This search concerns Nb (bcc): which pressure gives a Fermi velocity of 5.91 ×10⁵ m/s, within 0.02 ×10⁵ m/s? Each run is an r2SCAN calculation in the unnamed plane-wave code. Only the settings 0, 3, 6 and 12 GPa are available, so the search is limited to these values.

At 3 GPa, the first result is 5.95 ×10⁵ m/s. Since the value is too high and one run cannot tell the direction, we also run at 6 GPa. The result is 6.03 ×10⁵ m/s.

Wrong direction. Going to the other side, at 0 GPa, gives 5.85 ×10⁵ m/s. The search stops here. The results for 0 GPa and 3 GPa, adjacent settings, enclose the target of 5.91 ×10⁵ m/s, but neither is close enough. We record 3 GPa, with 5.95 ×10⁵ m/s, as the closest, and estimate by linear interpolation that the target would be reached at about 1.8 GPa.